For Li5NCl2 (R-3m), the pressure giving a lattice parameter a of 3.399 Å within 0.010 Å is located with PBEsol calculations in VASP 6.6.1. The settings available for runs are limited to 0, 3, 6 and 12 GPa.

A first run is made at 6 GPa, giving 3.482 Å. It is known that pressure usually shortens the lattice parameters. With the current value too high, 12 GPa was therefore chosen next, and 3.400 Å was obtained. With this, 3.399 Å is matched within the tolerance after two runs, and the search is closed.